### Setting the shear strain between [100] and [001] to obtain a given band gap for BaTiO3 (P4mm)

We ask at which shear strain between [100] and [001] the band gap of BaTiO3 (P4mm) reaches 1.962 eV within 0.006 eV, and answer this with PBEsol calculations in Elk. Before these calculations, the crystal structures are relaxed with r2SCAN. We compute this quantity only at 0, +1.8, +3.6 and +5.4 %.

We start at 0 % and obtain 1.796 eV. Because the first run sits at an extreme setting and its value falls short of the target, every remaining candidate lies on one side. The next run uses +3.6 % and yields 1.974 eV. The runs at 0 % and +3.6 % enclose the target. A run at +1.8 %, in between, gives 1.959 eV. This run satisfies the tolerance and completes the search. By interpolation between the runs, the exact target of 1.962 eV corresponds to about +2.16 %.